We now ask at which pressure the mean nearest-neighbour distance of Sc2SeS2 (I-4m2) reaches 2.505 Å, to within 0.003 Å, and we answer this with calculations using WC in SIESTA. We should keep in mind that runs are possible only at 0, 1.5, 3 and 6 GPa.

Starting at 6 GPa, we obtain 2.450 Å. So far the result is too low. Physics tells us that pressure usually brings the atoms closer together, and following that hint we move to 1.5 GPa, where the value comes out at 2.488 Å. The straight line through the two most recent runs crosses the target at about -0.5 GPa. Taking the closest available setting, 0 GPa, we find 2.503 Å. Since this is within the tolerance of the target, the search ends at this point.